This search concerns ZnO (wurtzite). We want its band gap to come to 1.901 eV, within 0.009 eV, by choosing the strain along [0001] under uniaxial stress. Each setting is calculated with G0W0@PBE in VASP. These calculations start from structures relaxed with PBEsol. The runs are limited to -1.5, 0, +1.5 and +3 %.

At -1.5 %, the first run gives 2.090 eV. The first run used the setting at one end of the range, and its result was too high. Only settings on one side of it are left. The next run uses 0 %. It gives 2.038 eV. A linear estimate from the last two runs points to about +4.0 %. We take the nearest setting, +3 %. The result is 1.907 eV. The result agrees with 1.901 eV within the tolerance. The search ends after three runs.